For BP (zinc blende), we seek the strain along [001] under uniaxial stress at which the band gap comes to 0.92 eV within 0.01 eV, using PBEsol calculations in Elk. Calculations are available only at 0, +0.8, +1.6 and +2.4 %, so the answer must be chosen from these settings.

At +1.6 %, the starting point, the result is 0.99 eV. With the value above the target and no slope available from one run, a second run is made at +2.4 %, giving 0.93 eV. This meets the target of 0.92 eV within the tolerance, and no further runs are needed.